Calculations with PBEsol+D3(BJ) in SIESTA are used to find, among 10 crystals that contain bismuth, one whose volume per atom is 27.0 Å³ within 0.3 Å³. Candidates are taken one at a time. Each candidate is listed below together with its mean atomic mass, which is already known.

| candidate | mean atomic mass (u) |
|---|---|
| Bi4AsTe4Br (C2/m) | 150.11 |
| BiSbS2 (P3m1) | 98.72 |
| Bi2Sb2Te5S (P1) | 133.15 |
| BaBiS2F (P4/nmm) | 85.89 |
| SrBi2O6 (P-31m) | 66.84 |
| BiSbSe2 (P3m1) | 122.17 |
| Ca4Bi2O (I4/mmm) | 84.90 |
| BiSbTe2Se (R3m) | 132.98 |
| BiSbTe2 (P3m1) | 146.48 |
| Bi2Se3 (R-3m) | 130.97 |

For crystals that contain bismuth, previous results indicate that the mean atomic mass and the volume per atom tend to rise together, a higher mean atomic mass mostly accompanying a larger volume per atom. The next candidate is chosen with this in mind. The first candidate is BiSbTe2Se, with a volume per atom of 29.8 Å³. The result is above the target, which points to a crystal with a lower mean atomic mass. BiSbSe2, whose mean atomic mass is 122.17 u, gives 27.0 Å³. This crystal matches the target within the tolerance and is the one sought.